**Finding the share of Ta replaced by Cr that gives Ta5NbC6 (Pmmm) the wanted maximum atomic spin moment**

We look for the share of Ta replaced by Cr that gives Ta5NbC6 (Pmmm) a maximum atomic spin moment of 1.303 μB, within 0.050 μB, using PBEsol calculations in VASP. Runs can only be set up at the following settings: 40, 60, 80 and 100 %.

Starting at 40 %, the result is 2.041 μB.

Since the starting setting was an extreme one and its result came out too high, the search can only move in one direction. Trying 60 % gives 1.958 μB.

Continuing in the same direction, a run at 80 % yields 1.411 μB.

Since the last step did not go far enough, we continue to 100 % and get 1.166 μB.

No setting meets the tolerance. The target of 1.303 μB lies between the results for 80 % and 100 %, two neighbouring settings, but neither is close enough. The closer one is 80 %, with 1.411 μB. A straight line between the two results reaches 1.303 μB at about 89 %.